### Finding the share of P replaced by As at which TaNbP2 (Cm) reaches a wanted lattice parameter c

The task is to find the share of P replaced by As that brings the lattice parameter c of TaNbP2 (Cm) to 10.225 Å within 0.020 Å. I use r2SCAN in GPAW for each run. Only the following settings can be computed: 0, 16.7, 50, 83.3 and 100 %.

My first calculation is at 16.7 %, and the result is 10.097 Å. This is too low, and one run does not tell me which way to go, so I try 0 %. It gives 10.013 Å.

From the last two points, a straight line gives roughly 42 %. The closest setting I can use is 50 %, and it gives 10.211 Å. I am now within the tolerance of the target and stop after three runs.